## Searching crystals that contain arsenic for a target transverse speed of sound

Here there are 10 crystals that contain arsenic, and the goal is the one whose transverse speed of sound comes to 2.439 km/s, within 0.070 km/s. Each candidate is calculated separately with r2SCAN+D3(BJ), using the unnamed plane-wave code.

For every candidate the mean atomic mass is already known, and here it is:

| candidate | mean atomic mass (u) |
|---|---|
| Ta2AsP (Pc) | 116.9 |
| AlInSbAs (P3m1) | 84.6 |
| Al4AsP3 (Cm) | 34.5 |
| AsTeS2 (P1) | 66.7 |
| InAs (zinc blende) | 94.9 |
| AlInAsP (P3m1) | 61.9 |
| Al2AsP (R3m) | 40.0 |
| Zn2Ge2AsP3 (C2) | 55.5 |
| In6Sb2As3P (P31m) | 99.0 |
| In2AsP (R3m) | 83.9 |

So, going by earlier results for crystals that contain arsenic, a higher mean atomic mass mostly means a lower transverse speed of sound, and that is how the candidate is chosen.

We start with AlInAsP, and its transverse speed of sound comes out as 2.955 km/s. We're above the target, so we pick In2AsP, whose mean atomic mass of 83.9 u is higher. That gives 2.462 km/s. With that result, close to 2.439 km/s, this crystal is the one the search was looking for.